For SrTiO3 (cubic perovskite) I look for the shear strain between [110] and [001] at which the minimum direct gap comes to 2.47 eV, within 0.01 eV, using r2SCAN calculations in the unnamed code. I can only run the calculation at 0, +1.12, +2.25 and +3.38 %, so I will restrict the search to these settings.

Starting at +1.12 %, I find 2.58 eV. The result lies above the target, and a second run is needed to find the direction. At +2.25 % it comes out at 2.53 eV. If the value changed linearly, the target would be reached at about +3.6 %. The closest available setting is +3.38 %. It gives 2.47 eV. The result lies within the tolerance of the target, so I am done after three runs.